### Candidates among films that contain gallium for a chosen ionisation energy

Which of 12 films that contain gallium has an ionisation energy of 5.403 eV, to within 0.040 eV? Each candidate is calculated in turn with PBEsol in VASP. For reference, the table below lists the band gap of every candidate from previous calculations.

```
candidate        crystal structure    film  band gap (eV)
Ga2InAs3(010)               Cmc2_1  10.6 Å           0.82
Al3Ga2InN6(010)                 Cm   9.6 Å           2.09
AlGa2As3(010)                   Cm  12.1 Å           0.86
Ga4InAs5(100)                  I-4   4.6 Å           0.49
Li3AlGa2O6(010)               C2/m   4.3 Å           2.07
GaSb(110)              zinc blende  13.0 Å           0.37
Ga2InAsP2(010)                  Cm   6.0 Å           0.38
Ga3NO3(0001)                P6_3/m   4.7 Å           0.79
GaInSbAs(11-20)               P3m1  10.7 Å           0.77
ZnGaPS(11-20)                  R3m   3.8 Å           2.45
Ga5AsP4(11-20)                 R3m   5.8 Å           0.27
Ga2AsCl(100)                Pmn2_1   6.0 Å           0.68
```

Candidates are picked using a trend seen in earlier results for films that contain gallium, where a larger band gap mostly goes with a higher ionisation energy. First, Ga5AsP4(11-20) is calculated: 5.308 eV. Too low, so Ga2InAsP2(010) is chosen next for its larger band gap of 0.38 eV. Its result is 5.222 eV. The result for Ga2InAsP2(010) moved away from the target, against the rule of thumb, so the band gap is not all that counts. As the result is too low, the search moves to a larger band gap, choosing Ga2AsCl(100) (0.68 eV). This gives 5.410 eV. That matches the target of 5.403 eV, and the search stops after three runs.